## Searching among crystals that contain iron for a given volume per atom

We are given 12 crystals that contain iron and wish to find one whose volume per atom lies within 0.07 Å³ of 11.29 Å³. The volume per atom is computed for a single candidate at a time, with MACE-MPA-0 in MACE 0.3.16.

The table lists the candidates together with their mean atomic masses, which are already known.

```
candidate          structure  mean atomic mass (u)
FeNi4Ir2Ge            P4/mmm                 93.46
CrFeCoNi                Pmm2                 56.37
MnFeNi6               P4/mmm                 57.87
Mn2FeNi4Pt              P4mm                 74.45
MnGa4FeO8              F-43m                 36.98
LaTi2FeO6              I-42m                 38.65
Mn2FeCo2              I4/mmm                 56.72
TaFeSb          half-Heusler                119.52
FeCo2Pt                 Pmmm                 92.20
LaFeO3      cubic perovskite                 48.55
Fe4Co                   R-3m                 56.46
FeNi3Si4                  R3                 43.03
```

Earlier results for crystals that contain iron show that those with a higher mean atomic mass mostly have a larger volume per atom. We use this to guide the choice. Take Mn2FeNi4Pt first. Its calculated volume per atom is 12.06 Å³. The result is above the target. The next candidate should have a lower mean atomic mass, and MnFeNi6, at 57.87 u, gives 11.29 Å³. This crystal is therefore the one we wanted, found after two runs.